## The minimum direct gap across crystals that contain sulfur and how to locate a target value

Here we search 11 crystals that contain sulfur for a minimum direct gap of 0.58 eV within 0.05 eV. We run PBE+D3(BJ) calculations in Quantum ESPRESSO 7.5, one candidate after the other. The structures used here had already been relaxed with another method, PBE. The table below lists the mean atomic mass of each candidate, which is already known.

```
candidate   structure  mean atomic mass (u)
Zn3HgSe2S2       Pmm2                 77.35
Zn2CdS3          P3m1                 56.56
BeCdSeS          P3m1                 58.11
ZnS            P6_3mc                 48.72
ZnCd2S3         I-4m2                 64.40
Mg3HgSe2S2       Pmm2                 61.95
Zn5Se2S3          R3m                 58.10
Cd7Se5S2          R3m                 88.99
Cd5Se2S3          R3m                 81.62
Mg2Zn2SeS3       P3m1                 44.32
Zn2SeS         P6_3mc                 60.45
```

The search is guided by a trend seen in earlier results for crystals that contain sulfur, where a higher mean atomic mass mostly goes with a smaller minimum direct gap.

Our first calculation is for ZnCd2S3, with a result of 1.25 eV. Since we are above the target, we move to a higher mean atomic mass. The candidate is Cd5Se2S3 (81.62 u), and it gives 0.61 eV. This result agrees with 0.58 eV within the tolerance, and the search ends with this crystal after two runs.